**Finding the strain along [001] under uniaxial stress that gives TiSi (Pnma) a target mean nearest-neighbour distance**

For TiSi (Pnma), find the strain along [001] under uniaxial stress that gives a mean nearest-neighbour distance of 2.4530 Å, within 0.0010 Å. Method AM05, program SIESTA 5.4.2. Settings other than -1.5, -0.75, 0, +0.75 and +1.5 % cannot be run.

The first setting, 0 %, gives 2.4674 Å. Because stretching a crystal usually moves its atoms apart and the current value is too high, -1.5 % is tried next. It gives 2.4535 Å. The target of 2.4530 Å is met within tolerance, so the search stops here.